The minimum direct gap of InBiSe3 (single layer) was to be brought to 0.599 eV, within 0.010 eV, by choice of the strain along the line at right angles to a shortest lattice vector under uniaxial stress. The runs used PBEsol in GPAW. These calculations used structures relaxed previously with PBE. Runs were possible only at the following settings: 0, +1.2, +2.4 and +3.6 %.

The search began at +2.4 %, which gave 0.726 eV. The result exceeded the target, but a single run gave no direction. A second run at +3.6 % gave 0.803 eV. A linear estimate from the last two runs put the target at about +0.4 %. The run was made at 0 %, the nearest available, and gave 0.603 eV. This was within the tolerance, and the search ended after three runs.